To find which of 10 crystals of space group C222 that contain arsenic has a lattice parameter c of 5.72 Å within 0.02 Å, I calculated the lattice parameter c for one candidate at a time with GFN1-xTB in tblite.

The mean atomic mass is already known for every candidate, as listed below.

| candidate | mean atomic mass (u) |
|---|---|
| Al6AsP5 | 33 |
| Ga2InAs3 | 80 |
| In6AsP5 | 77 |
| AlGaIn4As2P4 | 69 |
| Al3AsP2 | 36 |
| B6SbAsP4 | 32 |
| Al2Ga3InAs6 | 69 |
| In3AsP2 | 80 |
| Al4Ga2SbAs4P | 58 |
| Ga3AsP2 | 58 |

Among crystals of space group C222 that contain arsenic, a higher mean atomic mass has mostly gone together with a larger lattice parameter c in earlier results, and we can use that to pick candidates. The first candidate is Al6AsP5, and its lattice parameter c comes out at 5.56 Å. That is too low, so the next candidate should have a higher mean atomic mass: Al4Ga2SbAs4P, with 58 u. It gives 5.68 Å. We are below the target, so I chose Al2Ga3InAs6, which has a higher mean atomic mass (69 u). The calculation gives 5.73 Å. So this crystal is the one, found after three runs.